I ask which of 8 crystals of space group P3m1 that contain nitrogen has a density of states near the Fermi level of 0.740 states/eV per atom, within 0.020 states/eV per atom, and calculate the density of states near the Fermi level for one candidate at a time with TPSS in VASP. Before these calculations I relaxed the crystal structures with a different method, PBEsol.

Each candidate's mean atomic mass is given below. These values are known before the search starts.

| candidate | mean atomic mass (u) |
|---|---|
| TiNbCN | 41.70 |
| TiTaCN | 63.71 |
| Zr2HfC2N | 66.49 |
| HfMoCN | 75.11 |
| HfTi2CN2 | 52.37 |
| Zr2HfCN2 | 66.83 |
| Zr2MoC2N | 52.74 |
| TiVCN | 31.21 |

Earlier results for crystals of space group P3m1 that contain nitrogen show that those with a higher mean atomic mass mostly have a lower density of states near the Fermi level, and I use this to guide the choice.

Beginning with Zr2HfC2N, I get 0.167 states/eV per atom. The value falls short of the target. Next comes TiVCN, with a lower mean atomic mass of 31.21 u, and it gives 0.773 states/eV per atom. Too high. I therefore pick TiNbCN, whose mean atomic mass is higher at 41.70 u, and obtain 0.739 states/eV per atom. So this is the crystal the search was meant to find.